Setting share of S replaced by Se so that NiCuS2 (P3m1) has the wanted mean nearest-neighbour distance

Search over share of S replaced by Se for NiCuS2 (P3m1): the mean nearest-neighbour distance should come to 2.3246 Å within 0.0070 Å. Calculations: PBEsol, the unnamed code. Only the settings 0, 16.7, 50, 83.3 and 100 % are open for runs.

Run 1 at 16.7 % yields 2.2003 Å. Below target. To find the direction, a second run at 83.3 %: 2.3009 Å. A straight line through the last two runs reaches the target at about 99 %. Nearest available setting: 100 %, giving 2.3206 Å. This is within the tolerance, so the search ends.